At what strain along [100] under uniaxial stress does the band gap of Al2GaIn3N6 (Cm) reach 1.145 eV, to within 0.006 eV? We answer this with calculations using r2SCAN in VASP 6.6.1. Before these calculations, all structures were relaxed using PBEsol. The set of available settings is limited to -3, -2, -1 and 0 %.

We start at 0 %, which gives 1.179 eV. At the extreme setting the value is too high. With no setting further out to try, the search has to continue on the opposite side, and -1 % is the next candidate. Its result is 1.149 eV. That is within the tolerance, so the search finishes after two runs.